This entry records a search over thickness of a film with (100) faces for Ti2N (rutile). The target is a density of states near the Fermi level of 1.502 states/eV per atom, within 0.030 states/eV per atom, and each run is an LDA calculation in SIESTA. The crystal structures were relaxed beforehand with PBE, not with the method used here. The available runs cover 5, 7.4, 9.9 and 12.4 Å and nothing in between.

At 7.4 Å the result is 1.229 states/eV per atom. That is too low, and one run does not tell me which way to go, so I try 9.9 Å next. It gives 1.079 states/eV per atom. That moved away from the target. I switch to 5 Å, on the other side, and get 1.519 states/eV per atom. That is close enough, so no further runs were needed.